To pin down the biaxial strain in its plane at which NbS2 (single layer) had a mean nearest-neighbour distance of 2.503 Å, within 0.001 Å, a series of PET-OMat-S runs was made in UPET. Only a fixed set of settings was available for the simulations: 0, +1, +2 and +3 %.

At +3 %, the starting point, the result was 2.521 Å.
With the current value too high, the search drew on a basic fact: stretching a crystal usually moves its atoms apart. Following it, the next run was made at +1 % and gave 2.503 Å.
This matched 2.503 Å closely enough, and the search was complete.